This brief records a search for the pressure that brings the maximum zone-centre phonon frequency without LO shift of MgHgTe2 (I-42d) to 268.2 cm⁻¹, to within 2.0 cm⁻¹, using PET-OMAD-S as implemented in UPET. The admissible settings are limited to 0, 1, 2 and 3 GPa.

Starting at 0 GPa, the value obtained is 245.8 cm⁻¹.

An extreme setting was used for the first run, and the resulting value fell short of the target. The remaining settings all lie on one side of it. Of these, 1 GPa came next and gave 259.2 cm⁻¹.

The straight line through the previous two results meets the target at about 1.7 GPa. Taking the nearest available setting, 2 GPa, the value obtained is 269.5 cm⁻¹.

The target is thereby reached within the tolerance, which ends the search after a total of three runs.